Which strain along a shortest lattice vector under uniaxial stress brings the ionisation energy of AgBiCl4 (single layer) to 6.233 eV, give or take 0.004 eV? The calculations below, done with PBEsol in VASP, settle it. The available runs are at 0, +1, +2 and +4 %, and computing at any other setting was not possible.

At 0 %, the first calculation comes out at 6.218 eV. With the first run at the end of the range already too low, the search could only move one way. Running +2 % gave 6.253 eV. From a linear estimate through the last two runs, the target should be near +0.9 %. The closest available setting, +1 %, gives 6.235 eV. That matches 6.233 eV within tolerance, so the search is done.